Minimum direct gap of Be2SeS (I-42d) as a function of strain along [100] under uniaxial stress

Calculations with r2SCAN in VASP are used to find the strain along [100] under uniaxial stress that brings the minimum direct gap of Be2SeS (I-42d) to 3.24 eV within 0.01 eV. Calculations are available only at the following settings: -0.8, 0, +0.8 and +1.6 %.

At -0.8 %, the initial run gives 3.31 eV. The opening run was placed at the end of the range and returned a value above the target. This leaves candidate settings on one side only. The run at 0 % follows and yields 3.28 eV. A straight line through the last two runs reaches the target at about +1.07 %. The nearest available setting is +0.8 %, which gives 3.24 eV. The result agrees with the target of 3.24 eV within the tolerance, so no further runs are needed.